Tuning the density of C (R-3m) by biaxial strain in the (0001) plane

This section records a search for the biaxial strain in the (0001) plane at which the density of C (R-3m) equals 2.198 g/cm³ to within 0.010 g/cm³. All runs used rev-vdW-DF2 in Quantum ESPRESSO 7.5. I can only run the calculation at the following settings: -2, -1, 0, +1 and +2 %.

At 0 %, the first run gives 2.292 g/cm³. The current value is too high. From physics, stretching a crystal usually lowers its density. The next setting is therefore +2 %, and there the value is 2.195 g/cm³. I accepted this value, since it lies within the tolerance, and made no further runs. Interpolated between the runs, the value of exactly 2.198 g/cm³ lies at about +1.94 %.